# Crystals of space group Fd-3m that contain oxygen: looking for a given effective electron mass

Our goal is an effective electron mass of 2.18 mₑ, within 0.03 mₑ, among 10 crystals of space group Fd-3m that contain oxygen. We run r2SCAN in the unnamed plane-wave code on one candidate at a time. The table below lists the band gap of each candidate, taken from earlier calculations.

```
candidate  band gap (eV)
In2Si2O7            2.68
Lu2Zr2O7            2.82
In2Ge2O7            2.07
La2Zr2O7            4.56
In2Sn2O7            1.08
AgPO3               1.30
La2Sn2O7            3.52
La2Ti2O7            3.27
Y2Ti2O7             3.28
La2Hf2O7            4.76
```

We can use a trend from earlier results here. For crystals of space group Fd-3m that contain oxygen, those with a larger band gap mostly also have a larger effective electron mass. First we calculate AgPO3 and get 0.32 mₑ. We are below the target. The next crystal, La2Hf2O7, has a larger band gap (4.76 eV) and gives 2.19 mₑ. This is the one we were looking for, found after two runs.